Step by step: setting the density of Lu2Si2O7 (C2/m) with the strain along [100] under uniaxial stress

For Lu2Si2O7 (C2/m), we want to find the strain along [100] under uniaxial stress at which the density comes to 6.158 g/cm³, within 0.004 g/cm³. We answer this with calculations using PBEsol in GPAW 26.7.0. We cannot choose any setting we like here. The only ones we can run are -2.4, -1.2, 0, +1.2 and +2.4 %.

We begin at 0 %. This first run gives 6.204 g/cm³. Let us use what we know from physics. The current value is too high, and stretching a crystal usually lowers its density. That points us toward +2.4 %, and the calculation gives 6.158 g/cm³. This is close enough to the target of 6.158 g/cm³, so the search ends after two runs.